# Screening crystals that contain hafnium by formation energy

We are looking for a crystal among 12 crystals that contain hafnium whose formation energy is -1.183 eV/atom, give or take 0.100 eV/atom. Each candidate is calculated separately with PBEsol in the unnamed code. Here are the mean nearest-neighbour distances of the candidates, all from earlier calculations.

```
candidate           mean nearest-neighbour distance (Å)
ZrHfSiC (Pmc2_1)                                  2.337
Zr2HfSi3O12 (P2)                                  1.715
HfTa3Se8 (Pmmm)                                   2.540
Sr2HfTiO6 (P4/mmm)                                2.136
HfPtSi (Pnma)                                     2.549
HfV3N4 (I4/mmm)                                   2.069
SrHfAl2O6 (Imm2)                                  1.952
HfTi3CN3 (P4mm)                                   2.094
HfNbC2 (P-6m2)                                    2.284
HfTi3N4 (P-6m2)                                   2.135
Sr3ZrHfRuO9 (P3m1)                                2.165
HfTiGe2 (P4/mmm)                                  2.630
```

We can use a trend from earlier results here. For crystals that contain hafnium, those with a larger mean nearest-neighbour distance mostly also have a higher formation energy. First we calculate HfNbC2 and get -0.192 eV/atom. To bring the result down, we choose HfV3N4, whose mean nearest-neighbour distance of 2.069 Å is smaller. Its result is -1.265 eV/atom. With this result, the crystal we were after has been found.